# The pressure that gives Ba2HgB2O6 (R-3m) a chosen minimum direct gap

At what pressure does Ba2HgB2O6 (R-3m) have a minimum direct gap of 1.923 eV, within 0.020 eV? PBE runs in GPAW are used to find out. Runs are possible only at 0, 2.5, 5 and 7.5 GPa.

The first run, at 0 GPa, gives 1.555 eV.

Run one took an extreme setting and fell short. Settings on one side are all that is left. Trying 5 GPa gives 1.918 eV.

That meets the target: 5 GPa, with 1.918 eV, after two runs.